**Reaching a target Debye temperature in HfC (rock salt) by varying the share of Hf replaced by Nb**

This study searches for the share of Hf replaced by Nb that brings the Debye temperature of HfC (rock salt) to 699.85 K, to within 8.00 K, using PBEsol calculations in Quantum ESPRESSO 7.5. Only the settings 0, 25, 50 and 75 % were available for the runs.

We start at 50 %, where the calculation yields 648.53 K.

To learn which way the value moves, a second run is made at 25 %, since the result so far is too low. This run gives 595.32 K.

From the last two runs, a linear estimate puts the target at about 74 %. The closest setting available is 75 %, and there the result is 702.92 K.

The result lies within the tolerance, and the search is complete after three runs.